Which of 12 crystals that contain zirconium has a Drude plasma energy of 2.6 eV, within 0.2 eV? The Drude plasma energy is calculated for one candidate at a time with PBEsol in VASP 6.6.1. For each candidate, the Fermi velocity is already known from earlier calculations:

<table>
<tr><th>candidate</th><th>mean Fermi velocity (×10⁵ m/s)</th></tr>
<tr><td>ZrTaN2 (P-3m1)</td><td>4.956</td></tr>
<tr><td>ZrAl (P4/mmm)</td><td>4.903</td></tr>
<tr><td>LuZrN2 (R-3m)</td><td>8.402</td></tr>
<tr><td>Zr2BC (P-3m1)</td><td>5.163</td></tr>
<tr><td>ScZrN2 (R-3m)</td><td>8.150</td></tr>
<tr><td>ZrOs (CsCl type)</td><td>9.356</td></tr>
<tr><td>ZrAs (R3m)</td><td>3.241</td></tr>
<tr><td>ZrTaCN (P4/mmm)</td><td>8.901</td></tr>
<tr><td>LaZrN2 (R-3m)</td><td>7.412</td></tr>
<tr><td>ZrVC2 (P-6m2)</td><td>4.101</td></tr>
<tr><td>Zr2AlN (R-3m)</td><td>4.556</td></tr>
<tr><td>ZrTi2N (Cmmm)</td><td>3.613</td></tr>
</table>

Earlier results for crystals that contain zirconium show that those with a higher Fermi velocity mostly have a higher Drude plasma energy. This guides the choice of the next candidate. The first candidate is ZrTaN2, with a Drude plasma energy of 5.4 eV. To bring the value down, a crystal with a lower Fermi velocity is chosen: ZrAs, at 3.241 ×10⁵ m/s. It gives 1.8 eV. A straight line through the last two results puts the target at a Fermi velocity of about 3.622 ×10⁵ m/s. Among the crystals left, ZrTi2N comes nearest, at 3.613 ×10⁵ m/s, and gives 3.6 eV. The search ended without a match. Judging by the results so far and the rule that guided the search, the wanted crystal should have a Fermi velocity between 3.241 ×10⁵ m/s and 3.613 ×10⁵ m/s, but none of the untried candidates falls in that range. The closest result was that of ZrAs, at 1.8 eV.